# Sc2Ge2Te5 (P-3m1): band gap against biaxial strain in the (11-20) plane

Aim: find the biaxial strain in the (11-20) plane at which Sc2Ge2Te5 (P-3m1) has a band gap of 0.792 eV, within 0.002 eV. Method: r2SCAN+rVV10, run in VASP. The available settings are -1, -0.5, 0, +0.5 and +1 %, and no others.

The first run, at 0 %, gives 0.780 eV.
This falls short, but a single run gives no direction. A second run, at -1 %, gives 0.699 eV.
The step took the value further off. On the other side, at +0.5 %, the result is 0.792 eV.
This lies close enough to the target of 0.792 eV, and the search stops after three runs.